Among 8 crystals that contain gallium, one with a band gap of 1.970 eV, within 0.040 eV, is sought. Candidates are calculated one at a time with TASK in GPAW 26.7.0. All calculations use structures relaxed earlier with PBE+D3(BJ). Each candidate's mean atomic mass is known beforehand and listed below.

```
candidate	structure	mean atomic mass (u)
Ga3InTe4	P3m1	104
Ga2SeS	P-6m2	63
Ga8Se7S	P3m1	71
Ga6TeSe3S2	P321	71
Ga2TeSe	P-6m2	87
GaIn3TeSe3	P3m1	97
Ga4Se3S	P3m1	68
GaSe	R3m	74
```

Among crystals that contain gallium, those with a higher mean atomic mass have mostly had a smaller band gap in earlier results, and the choice of candidates follows this.

First candidate: Ga6TeSe3S2, giving 2.032 eV. Too high, hence a higher mean atomic mass. GaSe, at 74 u, gives 1.969 eV. The value falls inside the tolerance, so the search stops with this crystal.